### What biaxial strain in the (0001) plane gives MoTe2 (P6_3/mmc) the wanted strain normal to the plane

Target for MoTe2 (P6_3/mmc): a strain normal to the plane of 1.65 %, within 0.20 %. I vary the biaxial strain in the (0001) plane and calculate each setting with rev-vdW-DF2 in VASP. The settings available to me are -3, -1.5, +1.5 and +3 %, and no others.

Run 1, at +1.5 %, gives -0.79 %.

A crystal that is stretched in a plane usually gets thinner across it. With the current value too low, that points me to -3 %, and the run there gives 1.60 %.

The result matches the target of 1.65 % closely enough, so I end the search.